### Ge2BiSbS5 (single layer): biaxial strain in its plane required for a target band gap

The aim is the biaxial strain in its plane that brings the band gap of Ge2BiSbS5 (single layer) to 0.56 eV, within 0.01 eV. Calculations with PBE in the unnamed plane-wave code answer this. The accessible settings are limited to 0, +0.75, +1.5 and +2.25 %.

The calculation at 0 % comes first and gives 0.70 eV.

The value from the first run, made at an extreme setting, exceeds the target. The search therefore moves to the settings on one side, starting with +0.75 %, which gives 0.63 eV.

From a straight line through the last two results, the target lies at about +1.50 %. We run at +1.5 %, the nearest setting available, and obtain 0.56 eV.

The result matches the target of 0.56 eV within tolerance, and no further runs are needed.